# Screening of crystals that contain arsenic for a given estimated Vickers hardness

This search looks for an estimated Vickers hardness of 3.1 GPa, within 0.1 GPa, among 10 crystals that contain arsenic. Each candidate is calculated in turn with SevenNet-l3i5 in SevenNet. For each candidate, the formation energy is known from previous calculations. These values are shown below.

```
candidate,structure,formation energy (eV/atom)
Al7SbAs2P4,Cm,-0.511
In2SbAs,P-4m2,-0.164
In7SbAs2P4,Cm,-0.209
AlInAsP,P3m1,-0.380
Ga2In3As5,Imm2,-0.271
Ga5InAs6,P31m,-0.317
AlGa3In2Sb3As3,P1,-0.220
AlIn2SbAs2,Imm2,-0.234
Al3BSb3As,R3m,-0.013
Ga4Sb2AsP,Pm,-0.236
```

Among crystals that contain arsenic, those with a higher formation energy mostly have a lower estimated Vickers hardness, according to earlier results. The search uses this trend.

Ga5InAs6 is calculated first. The result is 4.2 GPa.

The value lies above the target, so we move to a higher formation energy. In2SbAs has -0.164 eV/atom and gives 2.4 GPa.

By a linear estimate, the target corresponds to a formation energy of about -0.224 eV/atom. AlGa3In2Sb3As3, at -0.220 eV/atom, is the nearest remaining choice. It yields 3.1 GPa.

The search is complete after three runs, as this crystal meets the target within the tolerance.